To find the biaxial strain in the (0001) plane at which Ga4Se3S (P3m1) has a density of 4.88 g/cm³ within 0.01 g/cm³, runs at several settings are calculated with PBE+D3(BJ) in VASP. Calculations are available only at -2, -1, 0, +1 and +2 %.

A first run at 0 % yields 4.81 g/cm³. The value found up to this point is too low. Stretching a crystal usually lowers its density, so the search moves to -2 %, where the result is 4.95 g/cm³. Drawing a straight line through the last two results puts the target near -1.0 %. The run is made at -1 %, the nearest available setting, and gives 4.88 g/cm³. Since the value is now within the tolerance, no further runs are needed. The search took three runs in all.